## Worked example: which pressure yields the wanted change in volume per atom for Ta2Nb2CN3 (P4/mmm)

We want the pressure at which Ta2Nb2CN3 (P4/mmm) has a change in volume per atom of −1.2 %. A deviation of up to 0.1 % is acceptable. The calculations use r2SCAN in VASP. Only the settings 2, 4, 6 and 8 GPa are available for the calculations.

At 8 GPa, the calculation gives −2.3 %. A first result below the target at the outermost setting leaves only one direction open. The search therefore turns to 4 GPa and finds −1.2 %. That completes the search. The answer is 4 GPa, with a value of −1.2 %, after two runs.